Which pressure gives TaNbO5 (Pm) the wanted density

We search for the pressure that brings the density of TaNbO5 (Pm) to 6.14 g/cm³, allowing 0.02 g/cm³, using r2SCAN in VASP 6.6.1. We can run the calculation at 0, 2.5, 5 and 10 GPa, but not at any other setting.

The first run, at 0 GPa, gives 6.07 g/cm³.

Setting 2.5 GPa is tried next and gives 6.13 g/cm³. The choice follows from the last result being too low, since pressure raises the density.

That meets the target of 6.14 g/cm³ within the tolerance. The search ends after two runs.